Calculations with PBE in the unnamed code were used to determine at which isotropic strain the volume per atom of GaAs (zinc blende) came to 23.7 Å³, within 0.1 Å³. Runs were possible at -3, -2.5, -2, -1.5, -1, -0.5, 0, +1, +1.5, +2, +2.5 and +3 % and at no intermediate or further settings.

At -2.5 %, the first run gave 22.0 Å³.
At this stage the result was too low. It is known that a stretched lattice has more volume per atom, so the search moved to -2 %. There the value was 22.3 Å³.
A linear estimate from the last two runs put the target at about +0.33 %, so the next run was made at the nearest available setting, 0 %. It gave 23.7 Å³.
This met the target within the tolerance, which concluded the search.